### Density of NiPt2IrSi4 (Pm) as a function of biaxial strain in the (100) plane

At which biaxial strain in the (100) plane does the density of NiPt2IrSi4 (Pm) come to 11.471 g/cm³, within 0.040 g/cm³? The question is addressed by calculations with LDA, carried out in VASP 6.6.1. Runs can be carried out at -3, -1.5, 0, +1.5 and +3 %, and at no other settings.

For the first run, at 0 %, the value obtained is 11.307 g/cm³. As the result is too low and stretching a crystal usually lowers its density, the search moves to −3 %. That run gives 11.657 g/cm³. Drawing a straight line through the two most recent results puts the target near −1.4 %. The closest setting that can be used, −1.5 %, yields 11.487 g/cm³. With this value inside the tolerance, no further runs are needed.